**Search among crystals of three elements for a target volume per atom**

The aim is to find, among 8 crystals of three elements, one with a volume per atom of 12.843 Å³, within 0.100 Å³. Candidates are calculated one at a time with PBE in VASP 6.6.1.

Known values of mean atomic mass for all candidates are as follows.

```
candidate  structure  mean atomic mass (u)
NiMoSi2       Pmn2_1                    53
Fe4SbAs        F-43m                    70
Na2PtO2         Immm                    55
Ti3Ni5P4          Pm                    47
Mo2SiN        P4/mmm                    58
ZrHfN2         P-3m1                    74
In2AsP         P-4m2                    84
Mn2PdPt       P4/mmm                   103
```

Earlier results for crystals of three elements show that those with a higher mean atomic mass mostly have a larger volume per atom, and this guides the choice.

1. For the first candidate, Na2PtO2, the result is 14.122 Å³.
2. NiMoSi2 follows, as its mean atomic mass of 53 u is lower and the last result was too high. The result is 12.835 Å³.

This matches the target of 12.843 Å³ within the tolerance, and after two runs the crystal sought has been found.